Here we search for an ionisation energy of 6.420 eV, within 0.080 eV, among 11 films that contain sulfur. Candidates are calculated one at a time with HSE06 in VASP. All calculations start from structures relaxed beforehand with r2SCAN.

The following table shows the band gap for all candidates, known from earlier calculations.

\begin{tabular}{lrrr}
\hline
candidate & crystal structure & film & band gap (eV) \\
\hline
ThSO(100) & P4/nmm & 3.9 Å & 4.45 \\
HgS(110) & zinc blende & 10.4 Å & 1.34 \\
Zn2BeSe2S(11-20) & P3m1 & 9.5 Å & 3.32 \\
GaInS3(110) & C2/m & 11.0 Å & 1.09 \\
MgZn2CdS4(010) & Cm & 7.8 Å & 3.64 \\
MgHg2Te2S(11-20) & P3m1 & 6.7 Å & 1.84 \\
ZnHgSeS(11-20) & R3m & 4.0 Å & 2.75 \\
KBiS2(11-20) & R-3m & 10.4 Å & 1.80 \\
Sn3TeSeS(11-20) & P3m1 & 8.5 Å & 1.26 \\
CuAgS(010) & Cmcm & 6.7 Å & 1.50 \\
TlS(100) & I4/mcm & 7.7 Å & 2.13 \\
\hline
\end{tabular}

Earlier results for films that contain sulfur show that those with a larger band gap mostly have a higher ionisation energy. We use this to guide the choice. For MgHg2Te2S(11-20), our first candidate, the calculation gives 5.853 eV. The value is too low, so we choose ZnHgSeS(11-20), which has a larger band gap of 2.75 eV. The calculation gives 6.377 eV. We are within the tolerance now, so the search stops here with this crystal after two runs.